# Finding a target Fermi velocity in crystals that contain gallium

Which of 10 crystals that contain gallium has a Fermi velocity of 4.5 ×10⁵ m/s, within 0.4 ×10⁵ m/s? We calculate the Fermi velocity one candidate at a time with r2SCAN in GPAW. The relaxed structures come from LDA. For all candidates, the mean atomic mass is known in advance:

\begin{tabular}{lrr}
\hline
candidate & structure & mean atomic mass (u) \\
\hline
GaSi & I-4m2 & 48.9 \\
TiNbGa2 & Pmmm & 70.1 \\
GaSbN2 & P-4m2 & 54.9 \\
Ga2CoRu & P4/mmm & 74.9 \\
GaSi & zinc blende & 48.9 \\
GaSi & rock salt & 48.9 \\
GaP & NiAs type & 50.3 \\
GaCuSe2 & P4/mmm & 72.8 \\
GaSi & NiAs type & 48.9 \\
GaSi & CsCl type & 48.9 \\
\hline
\end{tabular}

Earlier results for crystals that contain gallium show that a higher mean atomic mass mostly goes with a lower Fermi velocity. This guides the choice.

The first candidate is GaP. Its Fermi velocity comes out as 7.5 ×10⁵ m/s. Too high. Next is TiNbGa2, whose mean atomic mass is higher, at 70.1 u. The result is 5.2 ×10⁵ m/s. This is too high, so we pick a crystal with a higher mean atomic mass: GaCuSe2, at 72.8 u. It gives 7.7 ×10⁵ m/s. GaCuSe2 does not follow the rule of thumb and lands further off. The mean atomic mass is not the whole story. We go on. Since the result is too high, the next candidate has a higher mean atomic mass: Ga2CoRu, at 74.9 u, giving 4.7 ×10⁵ m/s. That matches 4.5 ×10⁵ m/s. The search ends after four runs.